## Selecting from crystals that contain silicon by minimum direct gap

Question: which of 16 crystals that contain silicon has a minimum direct gap of 2.53 eV, within 0.20 eV? The minimum direct gap is calculated one candidate at a time with revPBE in Quantum ESPRESSO 7.5. The calculations used structures previously relaxed with PBEsol.

Candidates with their known mean atomic mass:

| candidate | mean atomic mass (u) |
|---|---|
| SnSiO4 (Pnc2) | 35 |
| SiO2 (P6_522) | 20 |
| HfSiC2 (P3m1) | 58 |
| Si3Ge (R3m) | 39 |
| Si2GeN4 (Cc) | 26 |
| Si3GeO8 (C2) | 24 |
| ZrSi3O8 (P3m1) | 25 |
| HfSi2O6 (C2) | 37 |
| TiSi3O8 (P3m1) | 22 |
| SiGeO4 (Cmmm) | 27 |
| Hf2SiSnO8 (I-4m2) | 53 |
| TiSiO4 (P6_3mc) | 23 |
| SiGe7 (P3m1) | 67 |
| TiSiO4 (Cmmm) | 23 |
| FeSi (P2_13) | 42 |
| Si3Sn (Imm2) | 51 |

Among crystals that contain silicon, a higher mean atomic mass has mostly gone with a smaller minimum direct gap in earlier results. The search uses this to pick candidates.

Starting with Si3Sn: 0.26 eV. Too low, so a crystal with a lower mean atomic mass is next: SnSiO4 (mean atomic mass 35 u). It gives 2.59 eV. This crystal matches the target within the tolerance, which ends the search after two runs.